The question for this entry: at which biaxial strain in the (10-10) plane does the mean nearest-neighbour distance of Ti (hcp) reach 2.9077 Å, within 0.0060 Å? We answer it with r2SCAN calculations in VASP 6.6.1. Calculations can be done at -2.4, -1.2, 0, +1.2 and +2.4 %, and at no other setting.

A first calculation at 0 % yields 2.8712 Å. The value so far is too low. Since stretching a crystal usually moves its atoms apart, the next setting to try is +1.2 %, which gives 2.8899 Å.

A linear estimate from the last two runs points to about +2.3 %. We run at the closest available setting, +2.4 %, and get 2.9103 Å. That is within the tolerance, so the search ends here.